This entry records the search for the biaxial strain in the (100) plane at which the volume per atom of Si4SnC5 (I-4m2) reaches 11.31 Å³, within 0.05 Å³. Each run is a PET-OMAD-S calculation performed in UPET. Calculations are available only at the following settings: -3, -1.5, 0, +1.5 and +3 %.

The first run, at −3 %, gives 10.81 Å³.

So far the result is too low. It is known that stretching a crystal usually gives it more volume. The search therefore moves to 0 %, which yields 11.33 Å³.

The deviation from the target is within the tolerance, and the search stops here.